We want to find the biaxial strain in the (11-20) plane at which BeCd3Se2S2 (P3m1) has a band gap of 1.746 eV, give or take 0.007 eV. To get there, we run HSE06@PBE in GPAW 26.7.0. For the structures, we started from ones relaxed with PBEsol. We can only run it at -0.5, 0, +0.5 and +1 %, so those are the settings to pick from.

At 0 %, the result is 1.812 eV. We're over the target. To see which way things go, we try +0.5 %, and that gives 1.745 eV. That's within the tolerance of the target, so we can stop here.